**Finding the pressure at which LuYAl2O6 (I-42m) reaches a target mean nearest-neighbour distance**

Which pressure gives LuYAl2O6 (I-42m) a mean nearest-neighbour distance of 1.9326 Å? We accept results within 0.0020 Å. The calculations use the unnamed code with PBE. The choice is limited to 0, 5, 10, 15 and 20 GPa. A run at a setting in between is not possible.

At 5 GPa, the first run gives 1.9580 Å. The last run gives a value that is too high. The next setting follows from the fact that pressure usually brings the atoms closer together. It is 15 GPa, and it gives 1.9333 Å. This meets the target. The search is over after two runs.